You vary the biaxial strain in its plane for Mo3Se5S (single layer) until its minimum direct gap comes to 1.58 eV within 0.01 eV. The calculations run in PySCF 2.15.1 with PBE. For this task, you pick your runs from -0.75, 0, +0.75 and +1.5 % and from nothing else.

At 0 %, the first calculation yields 1.50 eV. The value is below the target. A single run gives no direction, so you try +0.75 % next and get 1.43 eV. From a linear estimate, the target lies at about −0.86 %. You run the nearest setting, −0.75 %, which gives 1.58 eV. With this result the search is complete.